Among 10 crystals that contain indium, one with a band gap of 2.20 eV within 0.09 eV is sought. Candidates are calculated one after another using LAK in VASP. The geometries used here come from an earlier relaxation with PBE.

The following table gives the known mean atomic mass of every candidate.

| candidate | mean atomic mass (u) |
|---|---|
| AlGa2InSe6 (R3) | 75.51 |
| GaIn3O6 (R3) | 51.02 |
| In2O3 (R3m) | 55.53 |
| Sc2AlInO6 (Cm) | 32.77 |
| In4Bi3Sb (Pmma) | 151.00 |
| Ga3InO6 (Cm) | 42.00 |
| Ga3InN4 (P-6m2) | 47.50 |
| In5As4P (Cm) | 90.48 |
| GaInN2 (P3m1) | 53.14 |
| GaInN2 (P4/mmm) | 53.14 |

For crystals that contain indium, previous results show a smaller band gap in most cases where the mean atomic mass is higher. This relation directs the search.

The first candidate is GaInN2 (P3m1), with a band gap of 0.77 eV. This is too low, so a crystal with a lower mean atomic mass is taken next: Sc2AlInO6, whose mean atomic mass is 32.77 u. It gives 3.97 eV. A straight line through the last two results places the target at a mean atomic mass of about 44.04 u. Of the remaining candidates, Ga3InO6 comes closest (42.00 u) and gives 2.20 eV. The result matches the target of 2.20 eV within the tolerance, so this is the crystal that was looked for.